The linear thermal expansion coefficient at 300 K of crystals of space group R3m that contain sulfur and a search for a target value

The task is to find, among 12 crystals of space group R3m that contain sulfur, a crystal whose linear thermal expansion coefficient at 300 K is 5.2 ×10⁻⁶/K to within 0.4 ×10⁻⁶/K. I run PBEsol calculations in VASP for one candidate after another.

I start from the shear modulus of each candidate, known from earlier calculations:

```
candidate,shear modulus (GPa)
ZnCdSeS,22
ZnHgS2,22
MgS,18
GeSnSeS,30
ZnHgTeS,20
MgCdS2,18
Zn2TeS,27
NiS,69
CdZnS2,24
ZnBeS2,45
BeHgS2,29
SnPbSeS,32
```

For crystals of space group R3m that contain sulfur, earlier results suggest that the linear thermal expansion coefficient at 300 K is mostly larger where the shear modulus is higher. I let this guide the search.

I begin the search with GeSnSeS and obtain a linear thermal expansion coefficient at 300 K of 13.8 ×10⁻⁶/K. Too high, so the next candidate should have a lower shear modulus. I pick MgS, with 18 GPa, which gives 4.9 ×10⁻⁶/K. That matches the target of 5.2 ×10⁻⁶/K, and I stop after two runs.